# Finding a suitable minimum direct gap among crystals of four elements

Using PBEsol in VASP, we calculate the minimum direct gap of 12 crystals of four elements one at a time until one reaches 0.76 eV, within 0.06 eV.

The volume per atom of every candidate is already known from earlier calculations and is collected below.

| candidate | volume per atom (Å³) |
|---|---|
| Al4SbAsP2 (Cm) | 23.1 |
| AlIn4AsP4 (Imm2) | 24.8 |
| Rb2SI3Cl3 (R3m) | 33.4 |
| Al2GaIn2Sb5 (Imm2) | 31.2 |
| AlIn2As2P (P3m1) | 25.4 |
| Mg2CdSnO4 (I4mm) | 12.7 |
| Mg3CdSeS3 (P3m1) | 23.9 |
| Ba2ScTaO6 (Pmm2) | 13.8 |
| La2TaAsO8 (Cm) | 12.7 |
| Ba2TaSbO6 (R-3) | 15.2 |
| LiTa2CuO6 (R3) | 10.7 |
| Al2BSbAs2 (Imm2) | 21.3 |

Within crystals of four elements, earlier results link a larger volume per atom to a smaller minimum direct gap in most cases, which offers a guide for the search. The first candidate is Al2GaIn2Sb5, and its minimum direct gap comes out as 0.31 eV. That falls short of the target, which points to a smaller volume per atom. The next candidate is AlIn2As2P (25.4 Å³), and it yields 0.47 eV. Fitting a straight line to the last two results places the target at a volume per atom of about 14.9 Å³. Among those left, Ba2TaSbO6 with 15.2 Å³ comes closest, and the calculation returns 1.67 eV. A linear estimate from the last two results suggests a volume per atom near 22.9 Å³. The closest remaining candidate is Al4SbAsP2, with 23.1 Å³, which yields 0.75 eV. This crystal is therefore the one being looked for, and the search stops.